We screened 10 crystals that contain sodium for a band gap of 0.73 eV, within 0.10 eV, by calculating one candidate at a time with LDA in VASP. The calculations were carried out on structures relaxed with r2SCAN. The table below gives the known mean atomic mass of each candidate.

| candidate | mean atomic mass (u) |
|---|---|
| NaLiY2S4 (Cm) | 42 |
| NaZr2BiO6 (R3) | 51 |
| NaLiC2 (Imm2) | 13 |
| NaLiY2Te4 (Cm) | 90 |
| CsNaGe2Br6 (Pm) | 78 |
| NaMnBi (P4/nmm) | 96 |
| K3NaTe2O6 (P-3) | 41 |
| Na4ZnCdS4 (I222) | 40 |
| Na2TeO3 (P-3) | 37 |
| NaLiY2Se4 (Cm) | 65 |

Previous results on crystals that contain sodium showed the mean atomic mass and the band gap mostly moving in opposite directions, those with a higher mean atomic mass having a smaller band gap. This guided the search. We began with CsNaGe2Br6, which gave 2.82 eV. This result was too high, so a crystal with a higher mean atomic mass was taken next: NaMnBi, with 96 u, gave 0.32 eV. From a straight line through the two latest results, the target was expected near a mean atomic mass of 93 u. We therefore calculated NaLiY2Te4, with 90 u, and obtained 0.74 eV. The result met the target of 0.73 eV within the tolerance, and this crystal was taken as the one sought.